Aim of this experiment: find, among 10 crystals of space group C2, one with a mean nearest-neighbour distance of 2.1245 Å (tolerance 0.0300 Å). Method: PBEsol in VASP, one candidate after the other. Before the search, the mean atomic mass of each candidate is available. The values are these:

| candidate | mean atomic mass (u) |
|---|---|
| SiGe3O8 | 31.16 |
| Sc2AlInN4 | 35.97 |
| AlGaIn2BSb5 | 94.60 |
| Al2GaIn2As5 | 72.79 |
| NiSi | 43.39 |
| RbCuH2O2 | 30.50 |
| Nb2ZnCdS7 | 53.46 |
| Ag5Sn | 109.68 |
| Si3SnO8 | 27.58 |
| Mg2Ge2SbAs3 | 67.55 |

Previous results for crystals of space group C2 suggest a rule we can use here: a higher mean atomic mass mostly comes with a larger mean nearest-neighbour distance. We pick candidates accordingly.

We begin with NiSi. Result: 2.3557 Å. The result is above the target. We therefore choose a candidate with a lower mean atomic mass, namely RbCuH2O2 (30.50 u), and obtain 1.4128 Å. A straight line through the last two results puts the target at a mean atomic mass of about 40.23 u. Of the remaining candidates, Sc2AlInN4 (35.97 u) comes nearest. It gives 2.1447 Å. This crystal is therefore the one we were looking for, and the search ends after three runs.